**Finding a crystal with the required longitudinal speed of sound among crystals that contain platinum**

We seek, among 8 crystals that contain platinum, one with a longitudinal speed of sound of 3.782 km/s (tolerance 0.050 km/s). Candidates are calculated one by one with EAM in LAMMPS.

The candidates and their volumes per atom, as found in earlier calculations, are given in the table.

```
candidate           volume per atom (Å³)
CoNi12PdPt2 (Fmm2)                  11.4
Co3Ni2Pt3 (Pmm2)                    12.2
Cu3AgPt2 (P3m1)                     13.5
Co2Ni5Pt (I4/mmm)                   11.2
FeNi2Pt (Pmmm)                      11.5
Co6NiPt (Pmm2)                      11.4
Fe3CoNi5Pt3 (Pmmm)                  11.8
Ag3Pt (P6_3/mmc)                    16.1
```

Earlier results for crystals that contain platinum show that those with a larger volume per atom mostly have a lower longitudinal speed of sound. This guides the choice.

The calculation for FeNi2Pt, taken first, gives 4.458 km/s. Above target, so the next candidate has a larger volume per atom. This is Cu3AgPt2, at 13.5 Å³, giving 3.808 km/s. This crystal therefore meets the requirement, which ends the search.